Task: among 12 crystals that contain tungsten, find one with a longitudinal speed of sound of 5.2 km/s to within 0.1 km/s. Candidates are calculated one after another with PBEsol in the unnamed code.

Each candidate's volume per atom is known from previous calculations and listed below.

```json
[
  {"candidate": "Al6CuW (P4/mmm)", "volume per atom (Å³)": 14.85},
  {"candidate": "Ta2WCN2 (P-6m2)", "volume per atom (Å³)": 10.61},
  {"candidate": "WMoSiC (P3m1)", "volume per atom (Å³)": 12.35},
  {"candidate": "TaWMoAs3 (R3)", "volume per atom (Å³)": 16.23},
  {"candidate": "Ti2InW (P4/mmm)", "volume per atom (Å³)": 17.00},
  {"candidate": "TiTaW2 (Heusler)", "volume per atom (Å³)": 16.04},
  {"candidate": "Nb5W2 (I4/mmm)", "volume per atom (Å³)": 16.87},
  {"candidate": "Ta2WMoN4 (Amm2)", "volume per atom (Å³)": 10.30},
  {"candidate": "VWC2 (R3m)", "volume per atom (Å³)": 11.88},
  {"candidate": "WPbSe4 (I4_1/a)", "volume per atom (Å³)": 27.88},
  {"candidate": "NbW4Mo (C2/m)", "volume per atom (Å³)": 15.87},
  {"candidate": "Nb2W3 (R-3m)", "volume per atom (Å³)": 16.33}
]
```

For crystals that contain tungsten, past results show volume per atom and longitudinal speed of sound mostly moving in opposite directions: a larger volume per atom, a lower longitudinal speed of sound. That steers the search. First candidate: Ta2WCN2, with a longitudinal speed of sound of 6.5 km/s. Too high, so we chose NbW4Mo, with a larger volume per atom of 15.87 Å³. It gives 5.5 km/s. From a straight line through the last two results, we'd want a volume per atom near 17.45 Å³. Ti2InW comes nearest (17.00 Å³) and gives 5.0 km/s. Linear estimate: a volume per atom of about 16.55 Å³. The nearest remaining candidate is Nb2W3 at 16.33 Å³, which gives 5.2 km/s. This is the crystal we were looking for, found after four runs.